At what pressure does the density of LaLuO3 (P3m1) reach 9.0 g/cm³, within 0.1 g/cm³? Calculations with PBEsol in GPAW were used to find out. Calculations are available only at the following settings: 0, 3, 6 and 12 GPa.

Starting from 0 GPa, the first result is 8.4 g/cm³. The value so far is too low. Since pressure raises the density, the next setting to try is 3 GPa, which gives 8.6 g/cm³. That moved toward the target without reaching it. Going further, to 6 GPa, gives 8.8 g/cm³. Still short of the target, though in the right direction. A run further along, at 12 GPa, yields 9.1 g/cm³. That is close enough to the target of 9.0 g/cm³, and the search ends. By interpolation between the runs, the value would equal 9.0 g/cm³ at roughly 10.00 GPa.

The runs described in this entry are summarised below, in the order in which they were run.

<table>
<tr><th>pressure (GPa)</th><th>density (g/cm³)</th></tr>
<tr><td>0</td><td>8.4</td></tr>
<tr><td>3</td><td>8.6</td></tr>
<tr><td>6</td><td>8.8</td></tr>
<tr><td>12</td><td>9.1</td></tr>
</table>